We look for a crystal with a Young's modulus of 35.48 GPa, give or take 8.00 GPa, among 11 crystals that contain vanadium. The calculations use PET-OMat-S in UPET and are done for one candidate at a time.

Before the search, we gather the formation energy of each candidate from earlier calculations into a table.

```
candidate             formation energy (eV/atom)
NbVCrN3 (P-62m)                           -0.849
V3Al3As8 (R3)                              0.017
ZrVN2 (P4/mmm)                            -1.320
VCo3NiMo (C2)                             -0.041
TiTa2VSi4 (P2/m)                          -0.145
TaVP2 (P4/mmm)                            -0.439
Zr3VN (Cmcm)                              -0.655
Nb3V3Fe2 (R3m)                            -0.014
Nb2V3WC3 (R3)                             -0.419
VIrSi (half-Heusler)                      -0.603
ZrV4N5 (R-3m)                             -1.133
```

Among crystals that contain vanadium, a higher formation energy mostly goes with a lower Young's modulus, according to earlier results. This helps us choose the next candidate.

A calculation for ZrVN2 comes first and yields 341.55 GPa.

Since the value is too high, we look for a higher formation energy. V3Al3As8, at 0.017 eV/atom, gives 34.11 GPa.

We have found the crystal we were looking for, which ends the search.